The task is to find the pressure that brings the mean nearest-neighbour distance of W3MoSe3S5 (Pm) to 2.4210 Å within 0.0010 Å. To this end, calculations were performed with rev-vdW-DF2 in VASP. The runs are restricted to 0, 2, 4, 6 and 8 GPa, and no other settings are available.

The initial run was made at 0 GPa and produced 2.4447 Å. Because pressure usually brings the atoms closer together, a value that is too high indicates which side of the range to pursue. The run at 4 GPa was chosen on that basis and yields 2.4329 Å. A straight line through the last two runs reaches the target at about 8.0 GPa. The nearest available setting is 8 GPa, which gave 2.4217 Å. The search is therefore complete, having required three runs in total.